One of 12 crystals of space group P31m that contain arsenic is wanted whose minimum direct gap is 0.946 eV within 0.100 eV. The minimum direct gap comes from r2SCAN runs in the unnamed plane-wave code, one crystal per run. For every candidate, the mean nearest-neighbour distance is already available from previous calculations and is listed below.

```json
[
  {"candidate": "K3As5O9", "mean nearest-neighbour distance (Å)": 1.9045},
  {"candidate": "Al5GaAs6", "mean nearest-neighbour distance (Å)": 2.4554},
  {"candidate": "In6SbAs3P2", "mean nearest-neighbour distance (Å)": 2.6141},
  {"candidate": "Al3In3Sb2AsP3", "mean nearest-neighbour distance (Å)": 2.5333},
  {"candidate": "Sc6AsN5", "mean nearest-neighbour distance (Å)": 2.1327},
  {"candidate": "Cs3As5O9", "mean nearest-neighbour distance (Å)": 1.9688},
  {"candidate": "Ga6AsN5", "mean nearest-neighbour distance (Å)": 1.9926},
  {"candidate": "GaIn5As6", "mean nearest-neighbour distance (Å)": 2.5644},
  {"candidate": "Al6Sb3As2P", "mean nearest-neighbour distance (Å)": 2.4849},
  {"candidate": "Rb3As5O9", "mean nearest-neighbour distance (Å)": 1.9390},
  {"candidate": "Al2Ga3InAs6", "mean nearest-neighbour distance (Å)": 2.4665},
  {"candidate": "In6SbAs2P3", "mean nearest-neighbour distance (Å)": 2.6011}
]
```

In earlier results for crystals of space group P31m that contain arsenic, mean nearest-neighbour distances and minimum direct gaps mostly move in opposite directions: a larger mean nearest-neighbour distance, a smaller minimum direct gap. The selection follows this trend.

Ga6AsN5 comes first and gives 1.440 eV.

The value exceeds the target, so the next candidate has a larger mean nearest-neighbour distance. Sc6AsN5, at 2.1327 Å, gives 2.150 eV.

Sc6AsN5 breaks the rule of thumb: its result lies further from the target, so more than the mean nearest-neighbour distance plays a part. Since that is too high, Al5GaAs6, with a larger mean nearest-neighbour distance of 2.4554 Å, is next. Result: 1.985 eV.

Since that is too high, In6SbAs3P2, with a larger mean nearest-neighbour distance of 2.6141 Å, is next. Result: 0.376 eV.

From the last two results, a linear estimate puts the target near a mean nearest-neighbour distance of 2.5579 Å. The next candidate is therefore GaIn5As6, with 2.5644 Å. It gives 0.191 eV.

The result for GaIn5As6 moved away from the target, against the rule of thumb, so the mean nearest-neighbour distance is not all that matters. Since that is too low, Al2Ga3InAs6, with a smaller mean nearest-neighbour distance of 2.4665 Å, is next. Result: 0.899 eV.

This crystal is the one sought, and the search ends here.